### Screening crystals that contain yttrium for a target effective hole mass

Which of 12 crystals that contain yttrium has an effective hole mass of 3.96 mₑ, within 0.06 mₑ? To find out, we calculate the effective hole mass for one candidate after another with LDA in VASP 6.6.1.

From previous calculations we already know the band gap of each candidate. These values are listed here.

```
candidate,band gap (eV)
Y2CdS4 (spinel),0.858
YTi2NbO8 (I-4),2.455
YAgSe2 (P3m1),1.461
Y6ScInN8 (C2/m),0.397
Lu2YGaO6 (P-6m2),2.967
LiY3TeSeS3 (P-6),1.427
Y2ScGaN4 (R-3m),0.440
La2LuYO6 (Pm),3.880
Y6AlGaN8 (C2/m),0.378
YAlO3 (cubic perovskite),2.802
LiY3Te2S3 (P-62m),1.404
YAl4GaN6 (P3m1),2.574
```

The choice is guided by a pattern seen in earlier results for crystals that contain yttrium: a larger band gap mostly comes with a larger effective hole mass.

For YAgSe2, the first candidate, the calculation yields 0.36 mₑ. Because the result is too low, we choose Lu2YGaO6 next, whose band gap of 2.967 eV is larger. Its value is 2.02 mₑ. Below target. The next choice is La2LuYO6, with a larger band gap of 3.880 eV. Its result is 3.97 mₑ. Since the result agrees with the target value, 3.96 mₑ, within the tolerance, this is the crystal we wanted.